The aim is a volume per atom of 11.728 Å³ for GaN (wurtzite), within 0.030 Å³, and the biaxial strain in the (0001) plane needed for it is determined by calculation (PBE, SIESTA 5.4.2). The runs are limited to -1.5, -0.75, 0, +0.75 and +1.5 %, and no other settings can be calculated.

A first run was made at 0 %, giving 11.886 Å³.

It is known that stretching a crystal usually gives it more volume. As the current value is too high, -0.75 % is chosen for the next run, and a value of 11.748 Å³ is obtained.

The tolerance is met, so the search is ended here.